Finding a crystal with a wanted electron affinity among films with (100) faces

We searched 12 films with (100) faces for an electron affinity of 2.2 eV within 0.1 eV, calculating one candidate at a time with PBE in the unnamed code.

From earlier calculations, the candidates have the following band gaps:

```json
[
  {"candidate": "MgZn3Cd2O6(100)", "crystal structure": "C2", "film": "15.2 Å", "band gap (eV)": 0.86},
  {"candidate": "CsVAs2Te7(100)", "crystal structure": "C2", "film": "5.3 Å", "band gap (eV)": 0.28},
  {"candidate": "Mg5TeSe3S(100)", "crystal structure": "Imm2", "film": "6.4 Å", "band gap (eV)": 2.00},
  {"candidate": "Mg2SnO4(100)", "crystal structure": "Pbam", "film": "5.2 Å", "band gap (eV)": 2.04},
  {"candidate": "In5AsP4(100)", "crystal structure": "Imm2", "film": "6.4 Å", "band gap (eV)": 0.70},
  {"candidate": "LaAgSO(100)", "crystal structure": "P4/nmm", "film": "4.1 Å", "band gap (eV)": 1.43},
  {"candidate": "GaIn4As5(100)", "crystal structure": "Imm2", "film": "4.3 Å", "band gap (eV)": 1.50},
  {"candidate": "Ga3As2P(100)", "crystal structure": "I-4m2", "film": "6.0 Å", "band gap (eV)": 0.34},
  {"candidate": "La4S3N2(100)", "crystal structure": "Pnnm", "film": "10.2 Å", "band gap (eV)": 1.08},
  {"candidate": "CuAgAs2S2(100)", "crystal structure": "Pmn2_1", "film": "5.8 Å", "band gap (eV)": 1.08},
  {"candidate": "Li3AgBrCl3(100)", "crystal structure": "I4mm", "film": "7.8 Å", "band gap (eV)": 2.77},
  {"candidate": "CaH2(100)", "crystal structure": "Pnma", "film": "11.8 Å", "band gap (eV)": 3.15}
]
```

For films with (100) faces, earlier results mostly pair a larger band gap with a smaller electron affinity, and this guides the search.

The search begins with LaAgSO(100), at 3.4 eV.

Above the target, hence Li3AgBrCl3(100) next, whose band gap of 2.77 eV is larger. Result: 3.2 eV.

Too high. Next is CaH2(100), with the larger band gap of 3.15 eV, giving 2.2 eV.

The result is within tolerance, so this is the crystal sought, and the search ends after three runs.